The question is which of 12 crystals that contain sulfur reaches a maximum zone-centre phonon frequency without LO shift of 335 cm⁻¹ to within 5 cm⁻¹. Candidates are calculated one after another with optB88-vdW in CP2K.

For each candidate, the mean nearest-neighbour distance is already available from previous calculations, as follows.

| candidate | structure | mean nearest-neighbour distance (Å) |
|---|---|---|
| TiS | WC type | 2.4891 |
| NbWSeS3 | P3m1 | 2.4776 |
| SnS2 | P6_3mc | 2.6280 |
| InTlS2 | I4/mcm | 2.7512 |
| MoSeS | P-3m1 | 2.4890 |
| WS2 | R3m | 2.4232 |
| MoS2 | R3m | 2.4330 |
| Zr3SeS5 | R3 | 2.5810 |
| HfSiS | P4/nmm | 2.6084 |
| Li3NbS4 | P-43m | 2.3720 |
| TiSnS4 | P-3m1 | 2.5309 |
| AlTlSeS | R3m | 2.7079 |

Earlier results for crystals that contain sulfur show that those with a larger mean nearest-neighbour distance mostly have a lower maximum zone-centre phonon frequency without LO shift. This guides the choice of candidates.

The search starts with TiSnS4, which gives 354 cm⁻¹. This is too high, so a crystal with a larger mean nearest-neighbour distance is taken next: HfSiS, with 2.6084 Å. It gives 335 cm⁻¹. This crystal is therefore the one sought, and no further candidates are examined.